A target minimum direct gap among crystals of space group Imm2

The aim here is to find, among 8 crystals of space group Imm2, one with a minimum direct gap of 1.01 eV to within 0.10 eV. Each candidate is calculated in turn using r2SCAN in VASP. From earlier calculations, we have the following values of volume per atom for the candidates.

```json
[
  {"candidate": "BaSrZr2O6", "volume per atom (Å³)": 14.4},
  {"candidate": "BaSrTi2O6", "volume per atom (Å³)": 12.5},
  {"candidate": "AlGaIn3P5", "volume per atom (Å³)": 23.4},
  {"candidate": "Ga3SbAs2", "volume per atom (Å³)": 24.7},
  {"candidate": "BaSrHf2O6", "volume per atom (Å³)": 14.0},
  {"candidate": "GaB2Sb2As", "volume per atom (Å³)": 19.6},
  {"candidate": "Ga3AsP2", "volume per atom (Å³)": 21.0},
  {"candidate": "Al3SbP2", "volume per atom (Å³)": 23.1}
]
```

Among crystals of space group Imm2, earlier results indicate that the volume per atom and the minimum direct gap tend to move in opposite directions. This is used to guide the choice. Starting with BaSrTi2O6, the calculation gives 2.39 eV. That is too high, so we turn to a crystal with a larger volume per atom: GaB2Sb2As, whose volume per atom is 19.6 Å³. It gives 1.43 eV. From a linear estimate based on the last two results, the target lies at a volume per atom of about 22.7 Å³. Among those left, Al3SbP2 is nearest (23.1 Å³) and gives 0.98 eV. That settles it: this is the crystal the search set out to find.